Calculations with G0W0@PBE in VASP determine at which pressure the band gap of SrSe (rock salt) comes to 3.46 eV within 0.02 eV. Before computing these values, we optimize the structures with PBEsol. The available settings are limited to 0, 2, 4 and 8 GPa.

A first run at 2 GPa gives a value of 3.34 eV. This is too low, and a single run does not show which way to go, so we add a run at 4 GPa. It gives 3.22 eV. From a straight line through the two most recent runs, the target lies at roughly 0.0 GPa. At 0 GPa, the closest available setting, we find 3.46 eV. This lies within the tolerance of the target, and the search ends here.

We summarize all of these runs in the table below, listed in the order in which they ran.

| pressure (GPa) | band gap (eV) |
|---|---|
| 2 | 3.34 |
| 4 | 3.22 |
| 0 | 3.46 |